The question addressed here is which biaxial strain in the (001) plane gives SrCa2F6 (I4/mmm) a minimum direct gap of 7.111 eV, to within 0.004 eV. Runs are carried out with PBE in the unnamed code. Only the settings -2, -1, 0, +1 and +2 % are available for these runs.

The first run, at 0 %, gives 7.068 eV.

Since the result falls short of the target and one run alone cannot indicate the direction, a second run at +1 % is made. This gives 6.976 eV.

The last step went the wrong way, so the next run is at −1 %, on the other side. It gives 7.103 eV.

The change was in the right direction but too small. A run further along, at −2 %, gives 7.122 eV.

Linear interpolation between the results for −2 % and −1 % reaches the target of 7.111 eV at about −1.4 %, which is not an available setting. Neither neighbour lies within tolerance, and the nearer result is that of −1 %, at 7.103 eV.